At which pressure does MgTe (P4_2/mnm) have a density of 3.685 g/cm³, within 0.008 g/cm³? This is determined with r2SCAN calculations in the unnamed plane-wave code. The available settings are limited to 0, 0.5, 1 and 1.5 GPa. No other values can be run.

The search begins at 0 GPa, with a result of 3.579 g/cm³. The value is too low. Since pressure raises the density, the next run uses 1 GPa, which gives 3.686 g/cm³.

With this result inside the tolerance, the search ends. It took two runs. Exactly 3.685 g/cm³ corresponds to roughly 0.991 GPa, by interpolation between the runs.